Calculations with LDA in Elk 10.4.9 were made for one candidate after another, to find among 8 crystals that contain platinum one with a density of states near the Fermi level of 1.797 states/eV per atom within 0.020 states/eV per atom. Structural relaxation had been carried out earlier with a different method, PBEsol.

The table below gave the known mean atomic mass of each candidate.

| candidate | mean atomic mass (u) |
|---|---|
| CaPt5 (P6/mmm) | 169.25 |
| PdPt3 (Cmmm) | 172.91 |
| LiPt (CsCl type) | 101.01 |
| AlPt3 (Cu3Au type) | 153.06 |
| LiMgPtSn (F-43m) | 86.26 |
| LiAl2Pt (Heusler) | 64.00 |
| Al2Pt (P4/mmm) | 83.01 |
| GaPt3 (Cu3Au type) | 163.74 |

Earlier results for crystals that contain platinum had shown that those with a higher mean atomic mass mostly had a higher density of states near the Fermi level. This guided the choice of candidates.

The first candidate, CaPt5, gave a density of states near the Fermi level of 0.578 states/eV per atom. A result that low called for a higher mean atomic mass. The next candidate, PdPt3, with a mean atomic mass of 172.91 u, gave 1.808 states/eV per atom. After two runs, PdPt3 was found to meet the target of 1.797 states/eV per atom, with 1.808 states/eV per atom.